Target: a minimum direct gap of 4.482 eV for Ga2O3 (R-3c), within 0.020 eV. To get there, the strain along [1-100] under uniaxial stress is changed and each run is calculated in the unnamed code with HSE06. Geometries come from an earlier relaxation with r2SCAN. We can set up runs at 0, +1.5, +3 and +4.5 % and at no other setting.

At 0 % the result is 4.874 eV. With the first run at the end of the range and the result too high, the search can only go one way. +1.5 % comes next and gives 4.771 eV. On a linear estimate the target lies at about +5.7 %. The closest setting that can be run is +4.5 %: 4.492 eV. That is within the tolerance of the target, so the search stops here.

In the order they were carried out, the runs were as follows.

| strain (%) | minimum direct gap (eV) |
|---|---|
| 0 | 4.874 |
| 1.5 | 4.771 |
| 4.5 | 4.492 |